Which share of C replaced by Ge gives SiC (wurtzite) a volume per atom of 13.0 Å³ within 0.5 Å³? Calculations with PBEsol in GPAW answer this. Calculations are available only at 0, 33.3, 66.7, 83.3 and 100 %.

A first calculation at 66.7 % returns 16.8 Å³.
The result is above the target. A run at 33.3 % shows which way to move, giving 13.2 Å³.
This meets the target within the tolerance, which ends the search.